At which strain along [010] under uniaxial stress does the volume per atom of Al3As2P (Cmc2_1) reach 21.64 Å³, within 0.02 Å³? This section answers the question with GFN1-xTB calculations in tblite 0.8.0. Calculations are available only at -1.5, 0, +1.5 and +3 %.

A first calculation at 0 % yields 21.49 Å³. So far the value is too low. It is known that stretching a crystal usually gives it more volume. The next run accordingly used +3 % and obtained 21.78 Å³.

From a linear estimate through the last two points, the target lies at about +1.6 %. The next run therefore uses +1.5 % and gives 21.63 Å³. The result is close enough to 21.64 Å³ to lie within the tolerance, so the search stops here.

The table below lists all runs described above in the order in which they were carried out.

| strain (%) | volume per atom (Å³) |
|---|---|
| 0 | 21.49 |
| 3 | 21.78 |
| 1.5 | 21.63 |